Finding the biaxial strain in the (0001) plane that gives FeI2 (CdI2 type) a wanted mean nearest-neighbour distance

Calculations with rev-vdW-DF2 in VASP are used to determine the biaxial strain in the (0001) plane at which the mean nearest-neighbour distance of FeI2 (CdI2 type) comes to 2.821 Å, within a tolerance of 0.002 Å. For this question we are restricted to runs at 0, +1, +2 and +3 %.

At +1 %, the initial run gives a value of 2.811 Å.

The result up to this point is too low. It is known that stretching a crystal usually moves its atoms apart, so the setting has to be shifted accordingly, and with +2 % the calculation gives 2.822 Å.

This meets the target of 2.821 Å within the tolerance, and so the search is finished.

An interpolation between the runs places the setting for exactly 2.821 Å at about +1.91 %.